I sought the thickness of a film with (100) faces at which the mean nearest-neighbour distance of Si2CN4 (Aea2) reaches 1.4810 Å within 0.0010 Å, using PBEsol calculations in GPAW. Calculations can be carried out only at the following settings: 5.5, 8.3, 11 and 13.8 Å.

The first run, at 11 Å, gave 1.4861 Å.

The result is too high, but one point cannot show the direction of change, so I added a run at 13.8 Å. This gave 1.4895 Å.

The last step moved the wrong way, so I next tried 5.5 Å, on the other side, which gave 1.4675 Å.

Since the results at 5.5 Å and 11 Å bracket the target, I chose 8.3 Å, which lies between them. It gave 1.4811 Å.

With this value inside the tolerance, I stopped the search after four runs in total.